Calculations with PBEsol in VASP are used to find the biaxial strain in the (10-10) plane at which the density of FeNiPdPt (R3m) equals 13.32 g/cm³ to within 0.03 g/cm³. Within this work, runs are possible at -2, -1, 0, +1 and +2 % and at no other settings.

With 0 % as the first setting, the result is 13.19 g/cm³.

It is known that stretching a crystal usually lowers its density. With the present value too low, the next run therefore uses -1 %, which yields 13.34 g/cm³.

Here the tolerance is met, and the search stops after two runs in total.

An interpolation between the runs puts exactly 13.32 g/cm³ at about -0.87 %.